## Matching a wanted work function among films that contain aluminium

We have 11 films that contain aluminium and want one with a work function of 4.47 eV, give or take 0.03 eV. Each candidate gets its own PBEsol calculation in GPAW 26.7.0.

From earlier calculations, the mean nearest-neighbour distance of each candidate is known. The values are as follows.

```
candidate,crystal structure,film,mean nearest-neighbour distance (Å)
Al2Cu3(001),–,"10 Å, Al at the surface",2.453
AlAu2(001),I4/mmm,8.8 Å,2.723
Al2Ru(001),Fddd,6.6 Å,2.572
Al2Au(111),antifluorite,17.3 Å,2.590
TiTaAl2C4(010),C2/m,6.2 Å,2.071
LiAl(110),Fd-3m,11.2 Å,2.713
Al5Cu3Ag2(010),C2/m,8.3 Å,2.508
SrAl2Ga2(010),C2/m,8.8 Å,2.766
Al3Rh(110),P4/mmm,10.1 Å,2.610
AlBP2(100),C2/m,5.9 Å,2.000
Al3CoCu(11-20),P3m1,6.1 Å,2.407
```

For films that contain aluminium, earlier results link the two properties in opposite directions: where the mean nearest-neighbour distance is larger, the work function is mostly smaller. That pattern steers the search.

The search starts with AlBP2(100). Its work function is 4.86 eV. Since the value lies above the target, we choose Al2Cu3(001) for its larger mean nearest-neighbour distance, 2.453 Å. Its result is 4.49 eV. The result meets the target of 4.47 eV, so this crystal is the answer.